The task is to find, among 8 crystals that contain ruthenium, one whose Fermi velocity is 3.5 ×10⁵ m/s to within 0.1 ×10⁵ m/s. Each candidate is calculated in turn with revPBE in SIESTA 5.4.2. Before these calculations, the structures were relaxed with a different method, PBEsol. For each candidate, the mean atomic mass is known in advance. It is listed here.

| candidate | structure | mean atomic mass (u) |
|---|---|---|
| CuAg2Ru | P3m1 | 95.1 |
| FeRu2Pb | Heusler | 116.3 |
| CoNiRu2 | R-3m | 79.9 |
| VFeRu2 | Heusler | 77.2 |
| TaFeRu2 | Heusler | 109.7 |
| FeRu2Sn | Heusler | 94.2 |
| TiRu3 | I4/mmm | 87.8 |
| TiRu2W | P4/mmm | 108.5 |

We can be guided by a trend seen before in crystals that contain ruthenium: those with a higher mean atomic mass mostly have a higher Fermi velocity.

For the first candidate, FeRu2Pb, we obtain a Fermi velocity of 3.9 ×10⁵ m/s. We are above the target, so we move to TiRu2W, with a lower mean atomic mass of 108.5 u. Its result is 4.8 ×10⁵ m/s. This goes against our rule of thumb: TiRu2W lies further from the target. Clearly the mean atomic mass does not decide everything, and the search goes on. We are above the target, so we move to VFeRu2, with a lower mean atomic mass of 77.2 u. Its result is 3.1 ×10⁵ m/s. A straight line through the last two results puts the target at a mean atomic mass of about 84.6 u. Of the remaining crystals, TiRu3 comes nearest (87.8 u), and it gives 3.5 ×10⁵ m/s. That matches the target of 3.5 ×10⁵ m/s, and the search is complete.